Adjusting strain along [100] under uniaxial stress to reach a target volume per atom in HfTi2C3 (C2/m)

The aim is to find the strain along [100] under uniaxial stress at which the volume per atom of HfTi2C3 (C2/m) reaches 10.988 Å³, within 0.010 Å³, using PBE calculations in GPAW. We can run the calculations at -2, -1, 0, +1 and +2 %, and at no other settings.

Starting at 0 %, the calculation gives 11.049 Å³.

The value so far is too high. Because stretching a crystal usually gives it more volume, the next run uses -2 %, which gives 10.929 Å³.

The linear estimate through the last two points is about -1.0 %. At -1 %, the nearest setting available, the result is 10.988 Å³.

Here the result falls within the tolerance around the target 10.988 Å³, and the search ends.